The aim was to find the share of As replaced by P at which Al2SbAs (R3m) attained a lattice parameter b of 4.111 Å within 0.004 Å. Calculations were performed with r2SCAN in the unnamed code. Only the settings 0, 33.3, 66.7 and 100 % were available for the calculations.

A first calculation was performed at 66.7 % and yielded 4.139 Å. As the value lay above the target and its dependence on the setting was not yet known, a second point at 100 % was calculated. It gave 4.113 Å. The result was accordingly accepted as matching the target of 4.111 Å, and the search was stopped.